We want the strain along [100] under uniaxial stress that brings the uniaxial stress of Zn2CdSe2S (Cm) to 0.7 GPa. A deviation of up to 0.1 GPa is accepted. The runs use PBE, in GPAW 26.7.0. The available settings are -1, -0.5, +0.5 and +1 %. No others can be run.

The first run is at -1 %. It gives -0.8 GPa. The current value is too low. It is known that more stretching needs more tensile stress. This points towards -0.5 %, which gives -0.4 GPa.

From the last two runs, a linear estimate gives roughly +0.88 %. The closest setting we can use is +1 %. There the value is 0.8 GPa. This is within the tolerance, so the search ends.